The question was which of 11 crystals of space group P1 reaches a band gap of 0.485 eV within 0.070 eV, and we answered it by calculating one candidate at a time with r2SCAN in VASP 6.6.1.

The table below lists the mean nearest-neighbour distance of each candidate, as known from earlier calculations.

```
candidate       mean nearest-neighbour distance (Å)
CdHg5S6                                      2.3940
AlGa3Te2Se2S2                                2.3832
ZnCd3Si2Ge2O12                               1.8935
Si3SnSe7S                                    2.2694
SiGeS3O                                      1.9081
Cu2HgSiTe3Se                                 2.4951
Zr3Si6Ge3N16                                 1.7700
Al2Cu2TeSeS2                                 2.3539
MgZnCdO3                                     1.9966
Al2Ga4As5P                                   2.4173
ZnAg2HgAs2S6                                 2.3384
```

Among crystals of space group P1, a larger mean nearest-neighbour distance has mostly gone with a smaller band gap in earlier results, and this guides which candidate to try.

1. Starting with AlGa3Te2Se2S2, we obtain 2.210 eV.
2. Since the result is too high, we chose Cu2HgSiTe3Se, whose mean nearest-neighbour distance is larger at 2.4951 Å, and obtained 0.476 eV.

This is within the tolerance, so the crystal sought has been found after two runs.